This part concerns ZnSnTeC (I2_12_12_1). Using PBE calculations in VASP, I search for the biaxial strain in the (001) plane at which its volume per atom is 22.2 Å³, give or take 0.1 Å³. I have set up calculations at -2, -1, 0, +1 and +2 % only. Settings between these values are not possible.

I started at 0 %, which gives 22.4 Å³.

The value so far was too high. Since stretching a crystal usually gives it more volume, I moved to −2 %, on the side this points to, and obtained 21.9 Å³.

A straight line through the last two runs reaches the target at about −0.8 %. The nearest available setting is −1 %, which gives 22.1 Å³.

With that, the target of 22.2 Å³ is met within the tolerance, after three runs in total.